**Candidates for a given minimum direct gap from crystals of space group Immm**

We look for a crystal among 11 crystals of space group Immm whose minimum direct gap is 1.207 eV, to within 0.090 eV. Each candidate is calculated in turn, using r2SCAN in the unnamed code. The table below gives the formation energy of each candidate, taken from earlier calculations.

\begin{tabular}{lr}
\hline
candidate & formation energy (eV/atom) \\
\hline
Hf3TiO8 & -3.630 \\
WSi3O8 & -2.463 \\
Zr4HfO10 & -3.697 \\
NaLiCu2S2 & -0.754 \\
Hf3SnO8 & -3.273 \\
Hf2SiSnO8 & -2.961 \\
Y2Se3 & -2.201 \\
YGa2N3 & -0.663 \\
Sc4GaN5 & -1.758 \\
Na3Ag2Cl5 & -1.514 \\
Mg2SnS3 & -1.180 \\
\hline
\end{tabular}

The choice of candidates follows a trend seen in earlier results for crystals of space group Immm. In these, a higher formation energy usually comes with a smaller minimum direct gap.

1. The first candidate is Hf3TiO8. Its minimum direct gap comes out as 3.039 eV.
2. This is too high. A crystal with a higher formation energy is next: Sc4GaN5, with −1.758 eV/atom. It gives 1.230 eV.

This crystal meets the requirement. The search ends after two runs.